Question: which thickness of a film with (0001) faces gives Mg (hcp) a mean nearest-neighbour distance of 3.1402 Å, to within 0.0007 Å? Runs with LAMMPS at the EAM level settle it. The calculations are limited to 7.7, 10.3, 12.8 and 15.4 Å.

Starting at 10.3 Å, we obtain 3.1418 Å.

The value is too high. With only one point, the direction is unclear, so we try 15.4 Å, which gives 3.1536 Å.

Since the last step led away from the target, a run at 7.7 Å on the opposite side follows, yielding 3.1398 Å.

The target, 3.1402 Å, is met within tolerance, and the search ends.